We search 14 crystals of space group Pmm2 that contain oxygen for a minimum direct gap of 1.672 eV, allowing 0.080 eV. The minimum direct gap of each candidate is computed separately with PBE in VASP 6.6.1. For each candidate, the formation energy is known from earlier calculations and is shown below.

```json
[
  {"candidate": "SrSn2PbO6", "formation energy (eV/atom)": -1.774},
  {"candidate": "Zr3SiO8", "formation energy (eV/atom)": -3.033},
  {"candidate": "BaZr2PbO6", "formation energy (eV/atom)": -2.894},
  {"candidate": "LiTi2BiO6", "formation energy (eV/atom)": -2.484},
  {"candidate": "NbPb2BiO6", "formation energy (eV/atom)": -1.675},
  {"candidate": "ScTaPb2O6", "formation energy (eV/atom)": -2.360},
  {"candidate": "Li2TiWO6", "formation energy (eV/atom)": -2.387},
  {"candidate": "Ba2SrZr3O9", "formation energy (eV/atom)": -3.288},
  {"candidate": "Zr3TiO8", "formation energy (eV/atom)": -3.275},
  {"candidate": "KLaHf2O6", "formation energy (eV/atom)": -3.311},
  {"candidate": "Si3SnO8", "formation energy (eV/atom)": -2.232},
  {"candidate": "SrHf2PbO6", "formation energy (eV/atom)": -2.981},
  {"candidate": "Sr2NbSbO6", "formation energy (eV/atom)": -2.402},
  {"candidate": "TaAlPb2O6", "formation energy (eV/atom)": -2.210}
]
```

Earlier results for crystals of space group Pmm2 that contain oxygen show that those with a higher formation energy mostly have a smaller minimum direct gap. This guides the choice of candidates.

We begin with SrHf2PbO6, which gives 3.368 eV. Since the value is above the target, we turn to SrSn2PbO6, with a higher formation energy of -1.774 eV/atom. It returns 1.709 eV. With this, the crystal that was looked for is found.